Among 9 crystals that contain sulfur, we are looking for one with a transverse speed of sound of 2.15 km/s, within 0.02 km/s. We compute the transverse speed of sound for one crystal after another, using PET-OMat-S in UPET.

The mean atomic mass is known for each crystal on the list:

```
candidate          mean atomic mass (u)
ZnCd4Te2Se2S (Cm)                    96
Li2In2SeS3 (C2)                      52
Cd3SeS2 (Imm2)                       80
Mg3Cd3SeS5 (P3m1)                    54
Cd4TeS3 (P-43m)                      84
CsLaS2 (R-3m)                        84
Cd2HgSe2S (I-4m2)                   103
Pb5TeS4 (C2/m)                      129
Pb4TeSeS2 (Cmmm)                    137
```

For crystals that contain sulfur, earlier results suggest that a higher mean atomic mass mostly goes with a lower transverse speed of sound. That tells us which candidate to try.

1. First up is Pb4TeSeS2, with a transverse speed of sound of 1.72 km/s.
2. As the result falls short of the target, Cd3SeS2, with a lower mean atomic mass of 80 u, is calculated next and gives 1.85 km/s.
3. This is below the target. The next crystal is Li2In2SeS3, whose mean atomic mass of 52 u is lower. It gives 2.14 km/s.

That settles it: this is the crystal we were looking for, found after three runs.